Calculations with MACE-MPA-0 in MACE 0.3.16 show at which strain along [010] under uniaxial stress the mean nearest-neighbour distance of Mg3Zn2CdO6 (Cm) comes to 2.007 Å, within 0.001 Å. Only the settings -3, -1.5, 0, +1.5 and +3 % are available for runs.

The search begins at 0 %, with a result of 2.004 Å.
The current result is too low. Because stretching a crystal usually moves its atoms apart, the search turned to +3 %, which gave 2.010 Å.
Drawing a straight line through the last two results gives about +1.5 %. The run at +1.5 %, the nearest setting, yields 2.007 Å.
The value falls within the tolerance. The search took three runs in all.

The runs are collected below in the order in which they were done.

| strain (%) | mean nearest-neighbour distance (Å) |
|---|---|
| 0 | 2.004 |
| 3 | 2.010 |
| 1.5 | 2.007 |